At which strain along [001] under uniaxial stress does the density of HfSi3Ge2N8 (Cm) reach 6.303 g/cm³, within 0.005 g/cm³? We answer this with PBEsol calculations in Quantum ESPRESSO. The available settings are 0, +0.8, +1.6 and +2.4 %. Runs at any other setting are not possible.

Our first calculation is at +1.6 %. It yields 6.274 g/cm³. So far the result is too low. Because stretching a crystal usually lowers its density, the next setting is +0.8 %. It gives 6.305 g/cm³. It is within the tolerance. So two runs were enough to reach the target. An interpolation between the runs puts exactly 6.303 g/cm³ at about +0.852 %.